**Electron affinity of sheets that contain selenium: search for a target value**

Which of 10 sheets that contain selenium has an electron affinity of 4.137 eV within 0.060 eV? Candidates are calculated one after the other with MS2 in GPAW. Structures were taken from a prior relaxation with PBE+D3(BJ).

Values of band gap for each candidate, from earlier calculations, are listed below.

| candidate | form | band gap (eV) |
|---|---|---|
| Bi2Te2Se | 2 layers | 0.53 |
| ZrSe2 | 2 layers | 0.54 |
| GaSe | single layer | 2.48 |
| HfSeS | 4 layers | 0.62 |
| ScBi2SbTe4Se2 | 2 layers | 0.79 |
| InSe | single layer | 1.98 |
| GaInSeS | 4 layers | 1.18 |
| GeSnSe4 | single layer | 0.41 |
| Ga2TeSe | 2 layers | 1.41 |
| PtSe2 | single layer | 1.48 |

In earlier results for sheets that contain selenium, band gap and electron affinity mostly change in opposite directions. Candidates are chosen accordingly.

The search starts with ZrSe2, which gives 5.255 eV.

Above target. Next is InSe, with a larger band gap (1.98 eV). Result: 4.217 eV.

The result exceeds the target. The next candidate has a larger band gap: GaSe (2.48 eV), which gives 3.606 eV.

Search status: closed, no match. Expected band gap of the wanted crystal: 1.98 eV to 2.48 eV, as inferred from the completed runs and the search rule. Untried candidates in this interval: none. Closest result: InSe, with 4.217 eV.